Setting the volume per atom of VIr (Cmmm) through the choice of share of V replaced by W

For VIr (Cmmm), the share of V replaced by W giving a volume per atom of 14.78 Å³ within 0.06 Å³ is located with HSE06 calculations in the unnamed plane-wave code. Runs exist for 0, 25, 50, 75 and 100 % and for no other setting.

The calculation at 75 % comes first and gives 14.60 Å³. Too low, but with one run the direction is unknown. A second run at 25 % gives 13.82 Å³.

Reversing direction, the run at 100 % gives 14.92 Å³, as the last step had moved away from the target. No setting meets the tolerance. The target 14.78 Å³ lies between the results for the neighbouring settings 75 % and 100 %, and neither is close enough. The closest is 100 %, with 14.92 Å³. Linear interpolation reaches the target at about 89 %.